The question was at which pressure the volume per atom of CuSiSb2 (P4/mmm) reaches 19.0 Å³, within 0.1 Å³. We answered it with PBEsol calculations in GPAW. Runs were only possible at 0, 2, 4 and 6 GPa.

The first run, at 0 GPa, gave 19.5 Å³.

Because pressure lowers the volume per atom and the last result was too high, the next setting followed directly: 2 GPa. Its run gave 19.0 Å³.

It lay within the tolerance, and the search stopped there.